Suppose we need the volume per atom of Zr2HfSe3S3 (P3m1) to be 23.682 Å³, within 0.030 Å³. Calculations with PET-MAD-S 1.6+D3(BJ) in UPET tell us which strain along [11-20] under uniaxial stress achieves this. Calculations are available only at the following settings: -4.5, -3, -1.5 and 0 %.

The search opens with a run at 0 %, which gives 23.896 Å³. With the result too high, we can rely on a simple physical fact: stretching a crystal usually gives it more volume. The setting that this suggests next is -1.5 %, and it gives 23.669 Å³. The result lies within the tolerance of the target value, so no further runs are needed. For reference, an interpolation between the runs gives about -1.41 % for exactly 23.682 Å³.